We have 15 crystals that contain cobalt. We want one with a formation energy of -0.5889 eV/atom, give or take 0.0500 eV/atom. Each candidate is calculated in turn, using SCAN in VASP.

Each candidate's mean atomic mass is known in advance. The table gives it:

```
candidate,structure,mean atomic mass (u)
TiAl5Co,P4/mmm,35
V2Co,antifluorite,54
TaCo6Mo,P-6m2,79
CoAg,WC type,83
TiAlCoNi,P4mm,48
CoPt3Si8,R-3m,72
TiAlCoCu,P4mm,49
TiAlCoAg,P4mm,60
CdCo2Ge,Heusler,76
TaCo2Cu,P4/mmm,91
Al2CoNi,Heusler,43
AlCo,CsCl type,43
Co2Pd,CdI2 type,75
CoW,WC type,121
CaMgCo4S8,F-43m,40
```

In earlier results for crystals that contain cobalt, mean atomic mass and formation energy mostly rise together. So we pick candidates by their mean atomic mass. First up: Al2CoNi. We get a formation energy of -0.7519 eV/atom. To bring the value up, the next candidate has a higher mean atomic mass: TiAlCoCu (49 u). The result is -0.4163 eV/atom. A linear estimate from the last two results points to a mean atomic mass near 46 u. The closest remaining candidate is TiAlCoNi, with 48 u. Its result is -0.5618 eV/atom. This crystal meets the target, -0.5889 eV/atom, and we stop after three runs.